The mean nearest-neighbour distance of Ti3NbO8 (Immm) is to be brought to 1.9819 Å (tolerance 0.0008 Å) by varying the biaxial strain in the (001) plane. Each run uses PET-OMat-S in UPET. Only the following settings are open for runs: -1.5, -1, -0.5 and 0 %.

At 0 % the first run gives 1.9871 Å. Value too high at this point. Because stretching a crystal usually moves its atoms apart, the correction points toward -1 %. Run at -1 %: 1.9768 Å. A linear estimate gives about -0.50 %. Run at -0.5 %, nearest possible: 1.9821 Å. The target was 1.9819 Å, and this result is within tolerance. Done.